# Selection of a crystal with a target Fermi velocity from crystals of two elements

Among 10 crystals of two elements, the one with a Fermi velocity of 4.3 ×10⁵ m/s, within 0.1 ×10⁵ m/s, is sought. The Fermi velocity is calculated with r2SCAN+rVV10 in VASP for one candidate at a time. Prior to these calculations, all structures were relaxed with rVV10. Before the search, the mean atomic mass of each candidate is already available, as shown in the following table.

| candidate | structure | mean atomic mass (u) |
|---|---|---|
| CrTe2 | CdI2 type | 102 |
| FeS | P4/nmm | 44 |
| NiCl2 | P4/mmm | 43 |
| CrSe2 | P-3m1 | 70 |
| PtSe2 | CdI2 type | 118 |
| GeSe2 | CdI2 type | 77 |
| RhTe2 | CdI2 type | 119 |
| TaSe2 | CdI2 type | 113 |
| IrTe2 | CdI2 type | 149 |
| CuO | P4/nmm | 40 |

For crystals of two elements, it is known from earlier results that a higher mean atomic mass is mostly accompanied by a higher Fermi velocity. This trend is used to select the next candidate.

As the first candidate, TaSe2 is calculated, and its Fermi velocity comes out as 5.1 ×10⁵ m/s. A lower mean atomic mass is sought in the next candidate because the last result lies above the target. This leads to CrSe2, with 70 u, which gives 4.6 ×10⁵ m/s. A linear estimate from the last two results places the target near a mean atomic mass of 44 u. The closest remaining candidate is FeS, at 44 u, which yields 3.4 ×10⁵ m/s. The search was concluded without a match after three runs. Based on the results obtained and the rule used to guide the search, the sought crystal is expected to have a mean atomic mass between 44 u and 70 u, but none of the untried candidates falls within this range. The closest result was obtained for CrSe2, with 4.6 ×10⁵ m/s.